### Band gap of YTaO4 (P2/c) tuned by biaxial strain in the (100) plane

Task: find the biaxial strain in the (100) plane at which the band gap of YTaO4 (P2/c) reached 5.958 eV, within 0.005 eV. Calculations were run with HSE06@PBE in GPAW 26.7.0. Structures used here came from an earlier relaxation with PBEsol. Only the settings -3, -1.5, 0, +1.5 and +3 % were available for runs.

Run 1 was made at 0 % and gave 5.932 eV. Since the value was too low and one run gave no direction, the next run was placed at -3 %. Result: 5.843 eV.

A linear estimate placed the target at about +0.9 %. The run was made at +1.5 % instead, as the nearest possible setting, and gave 5.947 eV. Right direction, too short a step. Continued to +3 %: 5.960 eV. The result lay within the tolerance, so the search stopped there.